Among 13 crystals that contain silver, a crystal with a Fermi velocity of 12.005 ×10⁵ m/s, to within 0.400 ×10⁵ m/s, was sought. Candidates were calculated one after another with PBEsol, using VASP 6.6.1. The table below gives the mean nearest-neighbour distance of every candidate, as known from previous calculations.

| candidate | mean nearest-neighbour distance (Å) |
|---|---|
| Cu2AgIr (I-4m2) | 2.63 |
| YAlAg2 (Heusler) | 2.92 |
| Co2NiAg (R3m) | 2.45 |
| Lu2TlAg (Heusler) | 3.11 |
| LiAg (I4_1/amd) | 2.77 |
| CdAg2Pb (Heusler) | 3.00 |
| InCuAg2 (I-4m2) | 2.85 |
| FeAg (Cmmm) | 2.61 |
| TiCo2Ag (P4/mmm) | 2.58 |
| AgRu (WC type) | 2.70 |
| Al3Ag (I4/mmm) | 2.85 |
| NiAg2 (I4/mmm) | 2.64 |
| InAg2Sn (P4/mmm) | 3.05 |

The choice of candidates was guided by earlier results for crystals that contain silver, in which the Fermi velocity was mostly higher where the mean nearest-neighbour distance was larger. The search began with NiAg2, which gave a Fermi velocity of 4.640 ×10⁵ m/s. To raise the result, a candidate with a larger mean nearest-neighbour distance was selected, namely CdAg2Pb (3.00 Å). It gave 11.836 ×10⁵ m/s. This crystal matched the target of 12.005 ×10⁵ m/s, and the search ended after two runs.